### Matching a target density within a set of crystals that contain niobium

This search asks which of 13 crystals that contain niobium reaches a density of 6.792 g/cm³, with a tolerance of 0.200 g/cm³. The calculations use PBEsol in VASP and treat the candidates one by one. We already know the mean atomic mass for all candidates, and it is listed below.

| candidate | structure | mean atomic mass (u) |
|---|---|---|
| Ta8Nb2C5 | C2/m | 113 |
| SrZr2Nb2Pb2O12 | R-3m | 56 |
| Ba2SrZr2Nb2O12 | R-3m | 49 |
| LiNbSe3 | R-3c | 67 |
| TaNb3CN3 | P3m1 | 64 |
| Nb6WP5C2 | P3m1 | 66 |
| TaNbAs2 | Pc | 106 |
| TaNbSi2 | R-3m | 83 |
| Ti5Nb | Pmm2 | 55 |
| ScNb2VO8 | C222 | 34 |
| YNbO4 | P-1 | 41 |
| NbMoSi4 | Cmmm | 50 |
| Ta3NbO8 | C2/m | 64 |

Earlier work on crystals that contain niobium shows a trend that helps here, since a higher mean atomic mass tends to come with a higher density. Following this trend, we can pick the next candidate more sensibly. The first candidate is Ba2SrZr2Nb2O12, and the calculation gives a density of 5.662 g/cm³. That falls short of the target, so we move to a higher mean atomic mass and calculate SrZr2Nb2Pb2O12 (56 u). The result is 6.662 g/cm³. So this is the crystal we were looking for, with a result close enough to 6.792 g/cm³. The search took two runs.